Finding the pressure that gives NaZnHCl2 (Pmmm) a chosen band gap

At what pressure does NaZnHCl2 (Pmmm) reach a band gap of 2.11 eV, to within 0.01 eV? Calculations with LDA in SIESTA answer this. The crystal structures were relaxed beforehand with PBE. The runs are restricted to 0, 5, 10, 15 and 20 GPa. No other settings can be used.

A first calculation at 0 GPa yields 2.16 eV.

The first setting tried sits at the edge of the range, and the result was too high. Only settings on one side are left to try. 5 GPa comes next and yields 2.11 eV. That is close enough to the target of 2.11 eV, and the search stops after two runs.